## The strain along [0001] under uniaxial stress at which Si3Sn (R3m) reaches the volume per atom I was after

Using GFN1-xTB in tblite 0.8.0, I looked for the strain along [0001] under uniaxial stress at which the volume per atom of Si3Sn (R3m) equals 23.89 Å³ to within 0.03 Å³. I could only run the calculations at -3, -1.5, 0, +1.5 and +3 %, so the answer has to come from those settings.

I began with 0 %, which gives 24.13 Å³. So far the value was too high. It is well established that stretching a crystal usually gives it more volume, so the next setting to try was -3 %, and it gave 23.79 Å³. The linear estimate from the last two runs is about -2.1 %. The nearest setting I can use is -1.5 %, which gives 23.96 Å³. In the end no setting did the job. -3 % and -1.5 % are neighbours in the range, and the target of 23.89 Å³ lies between their results, but neither lands within the tolerance. The closer of the two is -1.5 %, with 23.96 Å³. A straight line between them would reach the target at about -2.1 %.